## Finding the biaxial strain in its plane at which C (single layer) reaches a target mean nearest-neighbour distance

We look for the biaxial strain in its plane that brings the mean nearest-neighbour distance of C (single layer) to 1.4406 Å (tolerance 0.0030 Å), using PBE in GPAW. Runs are possible only at 0, +1.2, +2.4 and +4.8 %.

At 0 %, the first result is 1.4234 Å.

The current result is too low. It is known that stretching a crystal usually moves its atoms apart. This points to +1.2 %, which gives 1.4405 Å. With this result inside the tolerance, the search ends. It takes two runs in all.